## Selecting from crystals that contain tungsten by density

Which of 10 crystals that contain tungsten has a density of 9.1 g/cm³, within 0.3 g/cm³? We calculate the density one candidate at a time with PBEsol in the unnamed code.

We already have the mean atomic mass for all candidates, as listed below.

| candidate | mean atomic mass (u) |
|---|---|
| WC (wurtzite) | 97.93 |
| WSiGe2O8 (P3m1) | 40.43 |
| WTeO6 (R32) | 50.93 |
| KEuHfWO6 (F-43m) | 64.94 |
| HfW4C5 (R-3m) | 97.39 |
| HfTi2WSi4 (Pm) | 71.30 |
| TaW2N3 (P-62m) | 98.44 |
| TiW3O8 (P2/m) | 60.61 |
| TiTaW2 (Cmm2) | 149.12 |
| WMo (Imma) | 139.90 |

We let earlier results for crystals that contain tungsten guide the choice. In those, the ones with a higher mean atomic mass mostly have a higher density.

First up is TaW2N3. Its density is 16.0 g/cm³. Since the result is above the target, we pick a crystal with a lower mean atomic mass, namely WTeO6 (50.93 u). It gives 6.9 g/cm³. The last two results, joined by a straight line, call for a mean atomic mass of about 62.42 u. We take TiW3O8, the nearest remaining match at 60.61 u, and get 9.3 g/cm³. That matches the target of 9.1 g/cm³, so this is the crystal we were looking for, found after three runs.